We want to find the biaxial strain in the (001) plane that brings the volume per atom of Fe5Ni (Cmmm) to 11.45 Å³, give or take 0.02 Å³, using PBE in VASP. Runs can be done at -1.5, -0.75, 0, +0.75 and +1.5 %, but not at any setting in between or beyond.

At 0 %, the first result is 11.66 Å³. The current result is too high. Given that stretching a crystal usually gives it more volume, the setting -0.75 % is the sensible next step, and it yields 11.56 Å³. From a straight line through the two latest results, the target should be reached at about -1.58 %. Running at -1.5 %, the nearest option, gives 11.45 Å³. That falls close enough to 11.45 Å³, and the search is done.